**Pressure as a means of setting the lattice parameter a of MgO (rock salt)**

Calculations with LAK in VASP are used to locate the pressure at which the lattice parameter a of MgO (rock salt) reaches 4.1795 Å to within 0.0020 Å. Runs are limited to 0, 1.5, 3 and 4.5 GPa, and no intermediate settings are available.

At 1.5 GPa, the starting point, the result is 4.1902 Å.

So far the value is too high. It is known that pressure usually shortens the lattice parameters. The search therefore moves to 3 GPa, which gives 4.1787 Å.

This agrees with the target of 4.1795 Å within the tolerance, and the search ends after two runs.